# Setting the mean nearest-neighbour distance of ZrZnAgC2 (I-4m2) by means of biaxial strain in the (001) plane

The target is a mean nearest-neighbour distance of 2.1257 Å for ZrZnAgC2 (I-4m2), with a tolerance of 0.0006 Å. The setting varied is the biaxial strain in the (001) plane. Each run uses PBE in the unnamed plane-wave code. Calculations are available only at -2.4, -1.6, -0.8 and 0 %.

The search starts at 0 %. The result is 2.1297 Å. A result that is too high calls for a change of setting. The change is chosen because stretching a crystal usually moves its atoms apart. -0.8 % is taken next. It yields 2.1259 Å. This value is close enough to the target. The search is complete.